Here's a search through 12 crystals of the CdI2 type for a bulk modulus of 43 GPa (tolerance 2 GPa). Each bulk modulus is an LDA calculation in SIESTA, done one candidate at a time. Here is the mean nearest-neighbour distance for each candidate, taken from earlier calculations:

```
candidate  mean nearest-neighbour distance (Å)
NaGe2                                   2.6654
PtTe2                                   2.7038
MgI2                                    2.9029
PtS2                                    2.3823
MgBr2                                   2.6569
SiSe2                                   2.4659
MgCl2                                   2.4872
HfTe2                                   2.8448
GeSe2                                   2.5868
PtSe2                                   2.5262
RuSe2                                   2.4773
WS2                                     2.4058
```

Looking at earlier results for crystals of the CdI2 type, those with a larger mean nearest-neighbour distance tend to have a lower bulk modulus. I used that to pick candidates.

MgBr2 comes first, at 25 GPa. That's below the target. Next is PtSe2, whose mean nearest-neighbour distance is smaller at 2.5262 Å, and it gives 78 GPa. From the last two results, a linear estimate gives a mean nearest-neighbour distance of about 2.6125 Å. Of the remaining crystals, GeSe2 is nearest with 2.5868 Å. Its result is 42 GPa. This one meets the target of 43 GPa, so the search ends here after three runs.